Goal: find the share of Ti replaced by Hf that brings the density of Ti3VO8 (C2/m) to 8.08 g/cm³ within 0.20 g/cm³, using SevenNet-l3i5 calculations in SevenNet 0.13.0. The settings open to me are 0, 33.3, 66.7 and 100 %. Nothing in between can be run.

At 66.7 % the result is 6.97 g/cm³.
This is below the target, but one run alone does not show the trend. The second run, at 0 %, gives 4.21 g/cm³.
From the last two runs, a linear estimate points to about 94 %, so I chose 100 % as the nearest available setting. It gives 8.16 g/cm³.
That is within tolerance, so I stopped there.